### Adjustment of pressure to set the mean nearest-neighbour distance of NbB2 (P6/mmm)

Sought: the pressure that gives NbB2 (P6/mmm) a mean nearest-neighbour distance of 2.0057 Å ± 0.0009 Å. Method: LAK. Program: VASP 6.6.1. Calculations are available only at 0, 2, 4, 6 and 8 GPa.

An initial calculation at 0 GPa gives 2.0186 Å. The result is too high. The next setting, 4 GPa, was taken on the side indicated by the fact that pressure usually brings the atoms closer together. It gave 2.0098 Å. A straight line through the last two results puts the target near 5.9 GPa. At 6 GPa, the nearest setting available, the value is 2.0057 Å. The deviation from the target 2.0057 Å is within the tolerance, so the search stops here.